We look for the biaxial strain in the (0001) plane at which Li2NbBiO6 (R-3) has a band gap of 0.995 eV, within 0.010 eV. The runs use PBE in VASP. Runs can be carried out at 0, +1.5, +3 and +4.5 % and at no other setting.

A first calculation at 0 % returns 1.264 eV.

The first run lies at a limit of the range, and its result is too high. Only one direction is left. The run at +3 % gives 1.130 eV.

Since the last step fell short, +4.5 % is tried next. The result is 0.997 eV.

The tolerance is met, so no further run is needed.

The complete sequence of runs is given in the following table.

```
strain (%)  band gap (eV)
0                   1.264
3                   1.130
4.5                 0.997
```